Matching a target refractive index within crystals of three elements

Which of 13 crystals of three elements has a refractive index of 2.06, within 0.03? Refractive index is calculated one candidate at a time with PBEsol in Quantum ESPRESSO 7.5.

Minimum direct gap for each candidate, from earlier calculations:

| candidate | structure | minimum direct gap (eV) |
|---|---|---|
| Li2TiO3 | Immm | 2.4 |
| NaSrP | half-Heusler | 1.8 |
| Be4Te3Se | P-4m2 | 1.7 |
| ScInN2 | Pmmn | 1.9 |
| Hf3SnO8 | P-4m2 | 2.6 |
| Ga2CdS4 | I-4 | 2.2 |
| SnSiO4 | I4_1/amd | 2.3 |
| NbInO4 | P2/c | 3.4 |
| ScAlO3 | R3c | 4.9 |
| Ag2SiF6 | Fm-3m | 2.5 |
| Mg3ZnO4 | Pmm2 | 2.8 |
| NbAg3Se4 | P-43m | 1.8 |
| Cs2HgSe2 | Pbam | 1.9 |

For crystals of three elements, earlier results link a larger minimum direct gap mostly to a lower refractive index, which guides the next choice. ScInN2 first: 3.04. This is too high, so a crystal with a larger minimum direct gap is taken next: NbInO4, whose minimum direct gap is 3.4 eV. It gives 2.31. To bring the result down, ScAlO3 was tried, having a larger minimum direct gap of 4.9 eV. It gives 2.06. This crystal meets the target of 2.06 within tolerance. Search ends.